Calculations with r2SCAN in the unnamed code are used to find the pressure for which MgB2 (P6/mmm) attains a mean nearest-neighbour distance of 2.0050 Å, to within 0.0040 Å. The settings considered here are restricted to 0, 5, 10 and 20 GPa.

An initial run is made at 0 GPa and results in 2.0119 Å. It is known that pressure usually brings the atoms closer together. With the current value too high, the calculation was therefore repeated at 5 GPa, which yielded 1.9924 Å. No setting was found that meets the target. The results for 0 GPa and 5 GPa, which are adjacent, enclose 2.0050 Å, yet both lie outside the tolerance. The nearest value, 2.0119 Å, is obtained with 0 GPa, and a straight line between the two results reaches the target at roughly 1.8 GPa.